For GaB2N3 (Imm2), we look for the biaxial strain in the (001) plane that brings the density to 4.88 g/cm³, to within 0.01 g/cm³, using PBEsol calculations in Quantum ESPRESSO. For this, the options are -1.6, -0.8, 0, +0.8 and +1.6 %, with nothing outside that list.

We start at -0.8 %, which gives 5.04 g/cm³. The value so far is too high. Since stretching a crystal usually lowers its density, the next run uses +0.8 %, which gives 4.93 g/cm³. Using a straight line through the two latest runs, the estimate is about +1.53 %. The nearest setting available is +1.6 %. Result: 4.88 g/cm³. This result is within tolerance, and the search is done.

For reference, the runs described so far are collected below in the order in which they were made.

<table>
<tr><th>strain (%)</th><th>density (g/cm³)</th></tr>
<tr><td>-0.8</td><td>5.04</td></tr>
<tr><td>0.8</td><td>4.93</td></tr>
<tr><td>1.6</td><td>4.88</td></tr>
</table>